Suppose we need a crystal with a Young's modulus of 51.35 GPa, within 4.00 GPa, and we have 9 crystals of four elements to choose from. The Young's modulus is calculated with MACE-MPA-0 in MACE, one candidate at a time. Earlier calculations have already provided the volume per atom for every candidate, as shown in the table below.

| candidate | volume per atom (Å³) |
|---|---|
| GaIn4AsP4 (Imm2) | 26.047 |
| Si7Ge3SnC5 (Cm) | 14.813 |
| Hf4Hg3SnO12 (Im-3) | 13.377 |
| Sr2ScTaO6 (P4/mmm) | 13.719 |
| In3SbAsP (Pm) | 30.636 |
| BaPd2SbP (P4mm) | 23.602 |
| ThFe2SiC (Cmcm) | 14.116 |
| ScZn3InO6 (R3m) | 12.918 |
| AlAg2BS4 (I-4) | 19.026 |

To choose among the candidates, we rely on earlier results for crystals of four elements. In those, a larger volume per atom has mostly been accompanied by a lower Young's modulus.

Our first choice is AlAg2BS4. Its Young's modulus turns out to be 61.40 GPa.

To bring the value down toward the target, we pick a crystal with a larger volume per atom, namely BaPd2SbP with 23.602 Å³. It yields 57.16 GPa.

From a linear estimate based on the last two results, the target lies at a volume per atom of about 29.872 Å³. Among those left, In3SbAsP is nearest (30.636 Å³) and gives 51.88 GPa.

So this is the crystal we were looking for, with a result close enough to 51.35 GPa. The search took three runs.